**Pressure needed for a given volume per atom in La2TiRuO6 (P4/mmm)**

Search over pressure for La2TiRuO6 (P4/mmm). Target volume per atom: 11.90 Å³ ± 0.02 Å³. Method r2SCAN, program VASP. Only 0, 2, 4, 6 and 8 GPa are open for calculation.

The starting run, at 0 GPa, yields 12.34 Å³.
As pressure lowers the volume per atom, a value that is too high calls for a step toward 4 GPa. That run gives 12.10 Å³.
Straight-line estimate: 7.3 GPa. Next run at 8 GPa, the nearest available, returns 11.89 Å³.
That meets the target of 11.90 Å³ within tolerance. Search closed after three runs.